**Searching crystals of space group C2/m for a target band gap**

The search covers 14 crystals of space group C2/m. The goal is a band gap of 1.244 eV, within 0.100 eV. Each candidate is calculated in turn with PBEsol in GPAW 26.7.0. The structures were not relaxed with the method used here. They were relaxed with PBE first. Known beforehand is the mean atomic mass of every candidate:

```
candidate   mean atomic mass (u)
AlIn2Sb2N                   85.7
Li2Ag5                      79.0
Na2CoPbO4                   47.0
NaLi3C2O6                   13.7
Si6GeSnO16                  25.7
Sc3In2N5                    43.5
NaLi2Bi3S6                  71.3
Pb2AsPS6                    71.3
Sc2Ga2SiO8                  29.6
MnPbS2                      81.6
Sc5ZrN6                     33.3
Si3SnO8                     27.6
CaV2O6                      26.4
Hf3SiO8                     57.6
```

The candidates are crystals of space group C2/m. In earlier results for such crystals, a higher mean atomic mass mostly went with a smaller band gap. This rule guides the search. MnPbS2 goes first and gives 0.311 eV. That is too low. The next candidate has a lower mean atomic mass. It is NaLi2Bi3S6, at 71.3 u, and it gives 1.313 eV. This crystal matches the target. The search ends after two runs.